This search looks for the pressure that gives BiO2 (P4_2/mnm) a lattice parameter a of 5.04 Å ± 0.01 Å. The runs are made with LDA in CP2K. Results can be obtained at 0, 2, 4 and 8 GPa only.

The first run, at 0 GPa, gives 5.07 Å. So far the value is too high. It is known that pressure usually shortens the lattice parameters. This points to 4 GPa as the next setting. The result is 5.01 Å. A linear estimate from the last two runs puts the target at about 2.0 GPa. The closest setting on offer is 2 GPa. It gives 5.04 Å. This is within the tolerance. The search ends.